YB2 (P6/mmm): search over share of Y replaced by Lu for a target volume per atom

Goal: a volume per atom of 10.937 Å³ (within 0.050 Å³) for YB2 (P6/mmm), to be reached by adjusting the share of Y replaced by Lu. All runs used PBEsol in VASP. Runs were possible only at 0, 33.3, 66.7 and 100 %.

Started at 66.7 %. Result: 11.228 Å³. Since the value was too high and one run gave no direction, the next run was placed at 33.3 %. Result: 11.532 Å³. A straight line through the last two runs reached the target at about 99 %. The nearest available setting was 100 %, which gave 10.915 Å³. This result was close enough to the target of 10.937 Å³, within the tolerance, and the search was finished.